A search over the pressure for a chosen band gap of Ba2TaSbO6 (Fm-3m)

At which pressure does the band gap of Ba2TaSbO6 (Fm-3m) reach 2.38 eV, within 0.02 eV? We answer this with a series of HSEsol calculations in VASP. All structures had previously been relaxed with LDA, a different method from the one used for the properties. Runs were possible at 0, 2.5, 5 and 10 GPa and at no other settings, which limits the question to these points.

We begin at 0 GPa, which yields 2.57 eV.

With the first run at a limit of the range and its value too high, the search could move in one direction only. It turned next to 5 GPa, and the result was 2.37 eV.

That is close enough to the target of 2.38 eV, and the search is complete after two runs.

Interpolated between the calculated settings, the point giving exactly 2.38 eV lies at about 4.75 GPa.